**The pressure at which In4As2PN (P-42m) reaches a target mean nearest-neighbour distance**

We determine the pressure for which the mean nearest-neighbour distance of In4As2PN (P-42m) equals 2.382 Å within 0.003 Å, and we do so by running GFN1-xTB calculations in tblite. We can only run the calculations at 0, 0.5, 1 and 2 GPa.

We begin with a run at 0 GPa, which gives 2.405 Å. So far the result is too high. We know that pressure usually brings the atoms closer together. This points to 0.5 GPa, which yields 2.398 Å. A linear estimate from the last two points puts the target at about 1.64 GPa. The closest setting available is 2 GPa, and it yields 2.377 Å. Because one result at 0.5 GPa and one at 2 GPa enclose the target, we place the next run at 1 GPa, between them, which gives 2.391 Å. Settings 1 GPa and 2 GPa sit next to each other, and their results enclose 2.382 Å. Neither one is close enough, so the search ends without a match. The nearest result comes from 2 GPa (2.377 Å). Interpolating linearly between them gives about 1.64 GPa.